Which of the films that contain oxygen has the wanted electron affinity

Question: which of 12 films that contain oxygen has an electron affinity of 3.193 eV, within 0.100 eV? Electron affinity was calculated one candidate at a time with r2SCAN+rVV10 in the unnamed plane-wave code.

For reference, here is the band gap of every candidate, taken from earlier calculations:

```
candidate      crystal structure    film  band gap (eV)
MoPbO4(001)               I4_1/a   6.0 Å           3.41
KLaTiO4(100)              P4/nmm   7.6 Å           3.39
LaZnPO(100)               P4/nmm   8.0 Å           1.51
NaBiO3(11-20)                R-3  11.2 Å           1.32
InCuO2(11-20)           P6_3/mmc   5.0 Å           0.47
Si2N2O(110)               Cmc2_1   9.4 Å           4.21
TiO2(110)                 rutile  16.2 Å           2.02
Bi2SO2(100)                 Pnnm   5.7 Å           1.43
ScInO3(0001)                 R-3  18.9 Å           3.53
HfGeO4(101)               I4_1/a   4.4 Å           4.11
BiVO4(100)                P4/nbm   5.6 Å           2.82
LiNbO3(0001)                 R-3   9.5 Å           4.50
```

For films that contain oxygen, previous results show a trend: larger band gap, mostly smaller electron affinity. The choice of candidates follows it.

The first run, for BiVO4(100), gives 5.008 eV. Since the value is too high, a larger band gap is needed. LiNbO3(0001), with 4.50 eV, gives 2.532 eV. A linear estimate through the last two runs gives about 4.05 eV in band gap. The closest candidate not yet run is HfGeO4(101), at 4.11 eV. It gives 3.232 eV. That is close enough to 3.193 eV to be within the tolerance, so this crystal is the one sought.